This section determines, by PBE calculations in VASP, the strain along [100] under uniaxial stress for which the transverse strain of W2Si3Ge (Amm2) is 0.327 %, within 0.030 %. Calculations can be carried out only at the following settings: -2, -1, +1 and +2 %.

At -1 %, the first run yields 0.150 %. At this stage the result was too low. It is known that a crystal that is stretched in one direction usually shrinks across it. Accordingly, the search moved to -2 %, where the calculated value was 0.311 %. As this is within the tolerance of the target value, no further runs were made. The search required two runs.